Using VASP 6.6.1 with PBEsol, we searched for the biaxial strain in the (001) plane that brought the density of Al4Bi2O9 (Pbam) to 6.045 g/cm³, within a tolerance of 0.020 g/cm³. Only the settings -2, -1, 0, +1 and +2 % were available for the calculations.

We started at 0 % and obtained 6.216 g/cm³.
The value obtained so far was too high. Since stretching a crystal usually lowers its density, the search moved to +1 %, which gave 6.125 g/cm³.
A straight line through the last two runs reached the target at about +1.9 %. The nearest available setting, +2 %, gave 6.032 g/cm³.
The target of 6.045 g/cm³ was thus met within the tolerance, and no further runs were made.